A search over the biaxial strain in the (001) plane for a given in-plane stress of Zr2SO3 (Pmm2)

We wanted to find the biaxial strain in the (001) plane at which the in-plane stress of Zr2SO3 (Pmm2) came to 3.9 GPa, within 0.4 GPa, and answered this with PET-OMat-S calculations in UPET. The available settings were -2, -1, +1 and +2 %, and no calculations were made between or beyond them.

Starting at +1 %, we found 2.0 GPa. At this stage the value was too low. It is known that more stretching needs more tensile stress. The search therefore continued with +2 %, and the result was 4.0 GPa. With the result inside the tolerance around the target of 3.9 GPa, the search finished after two runs.